### Finding a crystal with a given formation energy among crystals that contain niobium

The question here is which of 14 crystals that contain niobium has a formation energy of -0.316 eV/atom, within 0.040 eV/atom. The formation energy is calculated with PET-OMat-S in UPET 0.3.1, one candidate at a time.

The table below lists the volume per atom of each candidate, taken from earlier calculations.

| candidate | structure | volume per atom (Å³) |
|---|---|---|
| Hf4Nb2C3N3 | Pm | 11.81 |
| Ta3Nb4W2Mo | Amm2 | 17.53 |
| TaNb2W3 | P1 | 17.12 |
| Ta2Nb3C5 | P-6m2 | 11.70 |
| Ti3Nb5C4 | P3m1 | 13.67 |
| Ta2Nb3N5 | C2 | 11.05 |
| ZrNbV2Si4 | Pmm2 | 15.30 |
| TaNb3Mo2C3 | P3m1 | 13.65 |
| NbV3Se8 | C2/m | 20.31 |
| ZrNb2MoN4 | P3m1 | 11.18 |
| NbMnB4 | Pmmm | 8.67 |
| NbAl | P4/mmm | 16.99 |
| Nb2PN | P6_3/mmc | 13.63 |
| NbCoMo | Ima2 | 14.83 |

Earlier results for crystals that contain niobium show that those with a larger volume per atom mostly have a higher formation energy. This guides the choice of the next candidate.

1. The first candidate is Nb2PN, whose formation energy comes out at -0.878 eV/atom.
2. Too low. Moving to a larger volume per atom, the search takes Ta3Nb4W2Mo, at 17.53 Å³, which returns -0.042 eV/atom.
3. Drawing a straight line through the last two results, we expect the target near a volume per atom of 16.25 Å³. NbAl, with 16.99 Å³, is the nearest remaining candidate and gives -0.292 eV/atom.

This is the crystal we were looking for, and the search ends here.